The question here is at which biaxial strain in the (010) plane the volume per atom of Al2GaIn2P5 (Cm) reaches 22.566 Å³, to within 0.050 Å³. We answer it with PBE calculations in VASP 6.6.1. The available settings are -3, -2, -1 and 0 %. Any answer therefore has to be one of these values.

A first run at -2 % returns 22.297 Å³.

The result so far is too low. Since stretching a crystal usually gives it more volume, the next setting should lie on the side that corrects this, so we ran 0 %, which gave 22.911 Å³.

Drawing a straight line through the last two results, we expect the target near -1.1 %. We take the closest setting we can, -1 %, and get 22.599 Å³.

This result meets the target within the tolerance, so we stopped the search at this point.